A series of PBE calculations with VASP was used to identify the biaxial strain in the (100) plane at which the volume per atom of ZrSb2 (Fddd) comes to 23.18 Å³, within 0.04 Å³. Calculations are available only at the following settings: -2.25, -1.5, -0.75 and 0 %.

The first setting, 0 %, gives a value of 23.51 Å³.

It is known that stretching a crystal usually gives it more volume. As the value so far was too high, the search moved to -1.5 %, where the result was 23.09 Å³.

Since the target falls between the values obtained at -1.5 % and 0 %, we chose -0.75 %, which lies between them. This yields 23.30 Å³.

Between the neighbouring settings -1.5 % and -0.75 %, the computed values enclose the target of 23.18 Å³, yet both lie outside the tolerance. The best available result is therefore that of -1.5 %, 23.09 Å³. On linear interpolation, the target would be reached at approximately -1.18 %.